At which pressure does the lattice parameter a of Mg2Sn (antifluorite) come to 6.75 Å, within 0.01 Å? We determine this with r2SCAN in VASP. Only the settings 0, 1.5, 3, 4.5 and 6 GPa are open to calculation.

At 6 GPa, the first run yields 6.52 Å. The value so far is too low. Since pressure usually shortens the lattice parameters, the next run moves to 4.5 GPa, which gives 6.57 Å. A linear estimate from the last two runs places the target near -0.9 GPa. We run at 0 GPa, the closest setting available, and obtain 6.75 Å. With this value inside the tolerance, no further run is needed.